Goal: find the biaxial strain in the (110) plane at which Pd (fcc) has a density of 11.55 g/cm³, within 0.02 g/cm³. We use PBE calculations in Quantum ESPRESSO. The data set covers -3, -2, -1 and 0 % and no other settings.

Run 1 is at 0 %. The result is 11.49 g/cm³.

So far the result is too low. We know that stretching a crystal usually lowers its density. This points to -1 %, which gives 11.58 g/cm³. The results for -1 % and 0 % lie on either side of 11.55 g/cm³. No setting lies between them. Neither result is within the tolerance. The best one is -1 %, which gives 11.58 g/cm³. A straight line gives about -0.7 % for the target.